We look for the strain along [001] under uniaxial stress at which GeSnO4 (Cmmm) has a band gap of 1.01 eV, within 0.01 eV. The runs use LDA in VASP. We can only run the calculations at 0, +1, +2 and +3 %.

At 0 %, the first run gives 1.21 eV.

The first run used an end setting and gave a value that was too high. Only settings on one side remain. The next is +2 %, which gives 1.07 eV.

A straight line through the last two points gives about +2.9 %. The nearest available setting is +3 %. It yields 1.01 eV.

That is close enough to 1.01 eV. The search stops after three runs.